Runs with r2SCAN+rVV10 in VASP are made on 11 crystals that contain carbon, one candidate at a time, to find one with a minimum direct gap of 0.58 eV to within 0.10 eV. The geometries used here come from an earlier relaxation with r2SCAN.

For guidance, the known mean atomic mass of each candidate:

| candidate | mean atomic mass (u) |
|---|---|
| Al2CO (P-4m2) | 20.5 |
| Al2CO (I-42d) | 20.5 |
| Ba2Li2CS (P-6m2) | 55.4 |
| SiC (zinc blende) | 20.0 |
| MgCd2C3N6 (C2/m) | 30.8 |
| KHgCO3F (P-6m2) | 45.5 |
| LiHC2O2 (P-1) | 10.7 |
| KZnCO3F (P-6m2) | 26.2 |
| NaCO2 (P2_1/c) | 16.7 |
| Ba2Na2CS (P-6m2) | 60.8 |
| KCdCO3F (P-6m2) | 32.9 |

For crystals that contain carbon, earlier data show a smaller minimum direct gap mostly accompanying a higher mean atomic mass. That trend informs which candidate comes next.

We begin with Ba2Li2CS. Its minimum direct gap is calculated as 0.85 eV. Since that is too high, Ba2Na2CS is run next for its higher mean atomic mass (60.8 u). It gives 0.63 eV. That is the one. Two runs in all.